Here is how I found the biaxial strain in the (001) plane at which K3SbO4 (P-43n) has a minimum direct gap of 2.86 eV, to within 0.01 eV. All runs were done with PBEsol in Quantum ESPRESSO 7.5. I should add that I can only run the calculations at -4.5, -3, -1.5 and 0 % and at nothing in between.

The first setting was 0 %, with a result of 2.78 eV. With the first run at the very end of the range and its value too low, there was just one direction left to go. -3 % came next and gave 2.84 eV.

A straight line through the last two runs reaches the target at about -4.0 %, and the nearest setting available is -4.5 %, which gave 2.86 eV. Since this lies within the tolerance, the search was complete after three runs.

Here are all the runs I just described, in the order I made them:

```
strain (%)  minimum direct gap (eV)
0                              2.78
-3                             2.84
-4.5                           2.86
```